I want to find, among 11 crystals of space group R-3m that contain fluorine, one with a band gap of 3.70 eV within 0.30 eV. Each candidate is calculated separately with MS2 in VASP. All structures were first relaxed with PBEsol, and I used them as they were. Known in advance is the mean atomic mass of each candidate, as follows.

| candidate | mean atomic mass (u) |
|---|---|
| SrSnF4 | 47.1 |
| Ag4AsF | 87.6 |
| K2Na3F5 | 24.2 |
| InOF | 49.9 |
| Co2PF | 42.0 |
| YOF | 41.3 |
| LaOF | 58.0 |
| LuOF | 70.0 |
| Na3Ag2F5 | 38.0 |
| Na3Li2F5 | 17.8 |
| SnPbF4 | 67.0 |

Earlier results for crystals of space group R-3m that contain fluorine show that those with a higher mean atomic mass mostly have a smaller band gap. I use this to choose the next candidate. I begin with K2Na3F5 and get a band gap of 6.54 eV. The result is above the target. Next I try SrSnF4, whose mean atomic mass is higher (47.1 u), and obtain 3.51 eV. This crystal meets the requirement, and the search ends.